### Finding the biaxial strain in the (001) plane that gives SiGe2 (C2/m) the wanted maximum zone-centre phonon frequency without LO shift

Which biaxial strain in the (001) plane gives SiGe2 (C2/m) a maximum zone-centre phonon frequency without LO shift of 453.2 cm⁻¹, within 0.8 cm⁻¹? Calculations with PBE in CP2K 2026.2 settle this. We pick the answer from -0.5, 0, +0.5 and +1 %, because those are the only settings we can run.

We start at +1 % and get 442.5 cm⁻¹.

Our first run sits at an extreme setting, and its value comes out too low. Only settings on one side remain, so we try 0 % next, which gives 453.2 cm⁻¹. This lies within the tolerance, so the search stops here after two runs.